### Finding the strain along [100] under uniaxial stress that gives ZrTe5 (Cmcm) a chosen volume per atom

This entry seeks the strain along [100] under uniaxial stress at which ZrTe5 (Cmcm) has a volume per atom of 32.06 Å³. A deviation of 0.04 Å³ is accepted. The runs use PET-OMat-S+D3(BJ) in UPET. Each run must use one of the settings 0, +1, +2 and +3 %.

The first run, at +3 %, gives 32.63 Å³. It is known that stretching a crystal usually gives it more volume. The value reached so far is too high. The next run therefore uses +2 %. Its result is 32.42 Å³. Drawing a straight line through the last two results gives about +0.3 %. The closest setting available is 0 %. It yields 31.99 Å³. Between 0 % and +2 % the value passes the target. The setting +1 % is tried next. It yields 32.19 Å³. No available setting meets the target of 32.06 Å³. The two neighbouring settings 0 % and +1 % bracket it. Both results fall outside the tolerance. The nearest is 0 %, which gives 31.99 Å³. Linear interpolation puts the target near +0.4 %.